At which biaxial strain in the (0001) plane does the strain normal to the plane of ZrPtSnSe6 (R3) reach -1.914 %, within 0.200 %? Calculations with rev-vdW-DF2 in VASP answer the question. Calculations are available only at -1.6, -0.8, +0.8 and +1.6 %.

A first run at -1.6 % yields 1.849 %. So far the value is too high. It is known that a crystal that is stretched in a plane usually gets thinner across it, and this points to +0.8 % as the next setting. The calculation there gives -0.970 %.

A linear estimate from the two latest runs gives about +1.60 %. Running at +1.6 %, the closest available setting, yields -1.990 %. That is close enough to the target of -1.914 %, and the search stops here.